Here 11 films with (100) faces that contain nitrogen are searched for a minimum direct gap of 0.841 eV, within 0.060 eV. PBEsol runs in Quantum ESPRESSO 7.5 take them one after another.

Known from earlier calculations, the mean nearest-neighbour distance values of the candidates are as follows.

```
candidate      crystal structure                   film  mean nearest-neighbour distance (Å)
Sc3In2N5(100)               C2/m                 18.6 Å                                2.158
Ga2InN3(100)              Cmc2_1                 14.9 Å                                1.951
Sc2InN3(100)                C2/m                 20.4 Å                                2.222
ZnSiN2(100)               Pna2_1                 13.1 Å                                1.774
TaNO(100)                   C2/m                 12.4 Å                                1.929
La2BiN(100)               P4/nmm                  4.8 Å                                2.469
Sc5InN6(100)                C2/m                  9.5 Å                                2.119
Sc3InN4(100)              I4/mmm                  4.5 Å                                2.149
Al6AsP4N(100)                  –  8 Å, N at the surface                                2.191
Sc2AlN3(100)              Cmc2_1                 16.0 Å                                1.965
ZnGeN2(100)               Pna2_1                 13.6 Å                                1.861
```

Earlier results for films with (100) faces that contain nitrogen show that a larger mean nearest-neighbour distance mostly goes with a smaller minimum direct gap. This guides the choice.

A first run on Sc2AlN3(100) returns a minimum direct gap of 0.927 eV. Above target, so Sc5InN6(100) is chosen for its larger mean nearest-neighbour distance of 2.119 Å. It yields 0.833 eV. Done in two runs: this crystal is the one that was looked for.